# Which of the films that contain titanium has the wanted ionisation energy

Goal: an ionisation energy of 9.24 eV, within 0.20 eV. Candidates: 17 films that contain titanium. Method: HSE06 in VASP, one candidate per run. All structures had been relaxed with PBE first. That is a different method from the one used here. We already have the band gap of each candidate from earlier calculations. They are listed below.

| candidate | crystal structure | film | band gap (eV) |
|---|---|---|---|
| HfTiO4(001) | P2/c | 7.7 Å | 3.791 |
| Zr3Ti3S4O8(001) | – | 8 Å, S at the surface | 2.497 |
| TiSnO4(100) | I-4m2 | 7.8 Å | 4.159 |
| MgTi2O5(001) | Cmcm | 10.1 Å | 3.868 |
| TiC(110) | zinc blende | 11.7 Å | 0.815 |
| ZrTiO4(001) | – | 8 Å, O at the surface | 3.952 |
| ZrHfTi2O8(100) | I-4m2 | 10.2 Å | 4.539 |
| TiS2(001) | Fd-3m | 9.8 Å | 0.944 |
| TiGe2O6(001) | C2 | 17.6 Å | 5.694 |
| Zr3Ti3Se4O8(001) | – | 8 Å, Se at the surface | 1.928 |
| TiSiC2(11-20) | P6_3mc | 8.0 Å | 1.651 |
| Ba2TiO4(001) | I4/mmm | 13.5 Å | 3.167 |
| Zr2Ti2SO7(100) | – | 8 Å, S at the surface | 4.194 |
| Zr2Ti2SeO7(100) | – | 8 Å, Se at the surface | 3.830 |
| TiO2(010) | Pbca | 4.6 Å | 4.924 |
| TiSiO4(010) | Cmmm | 15.9 Å | 2.407 |
| RbNaTiF6(110) | F-43m | 9.0 Å | 6.325 |

Earlier results for films that contain titanium help here. In these, the ionisation energy is mostly higher when the band gap is larger.

We begin with ZrHfTi2O8(100) and get 8.08 eV. This is too low, so we need a larger band gap. TiO2(010) has 4.924 eV. Its result is 9.18 eV. So this is the crystal we wanted. It meets 9.24 eV.